This search covers 9 crystals that contain indium. The goal is a formation energy of -0.288 eV/atom within 0.030 eV/atom, and candidates are calculated one after another using PET-MAD-S 1.6 in UPET.

For each candidate we already have the volume per atom from previous calculations, as listed here:

```
candidate       structure  volume per atom (Å³)
AlGaIn2SbAs3           Pm                 26.96
Ga4InSb3P2            R3m                 26.45
In4AsP3             P-43m                 26.38
In4Sb2PN              R3m                 27.13
In4Sb2AsP              Pm                 30.71
Ga2In2P3F3             R3                 20.53
AlIn5P6              P3m1                 24.82
Sc4AlInN6            C2/m                 11.06
AlGa3In4Sb4As4        R3m                 28.71
```

Earlier results for crystals that contain indium show that those with a larger volume per atom mostly have a higher formation energy. We use this to guide the choice of the next candidate.

The calculation for In4AsP3, our first candidate, returns -0.373 eV/atom.

That is below the target, so the next candidate should have a larger volume per atom: In4Sb2PN, whose volume per atom is 27.13 Å³. It gives 0.012 eV/atom.

Since the value is too high, the next choice is Ga4InSb3P2, whose volume per atom of 26.45 Å³ is smaller. It yields -0.276 eV/atom.

That result is within the tolerance, so this crystal is the one sought.